We wish to know the biaxial strain in the (001) plane at which the density of MgZn2GaInO6 (Pm) comes to 5.289 g/cm³, give or take 0.005 g/cm³. Calculations with PET-OMat-S, carried out in UPET, will settle the question. The calculations can be carried out only at the following settings: 0, +0.5, +1 and +1.5 %.

At 0 % the calculation gives 5.319 g/cm³.

As the current value is too high and stretching a crystal usually lowers its density, the search moves to +1 %. This gives 5.256 g/cm³.

A linear estimate from the last two runs puts the target at roughly +0.48 %. The nearest setting we can use is +0.5 %, and there the result is 5.287 g/cm³.

We are within the tolerance, so the search is complete.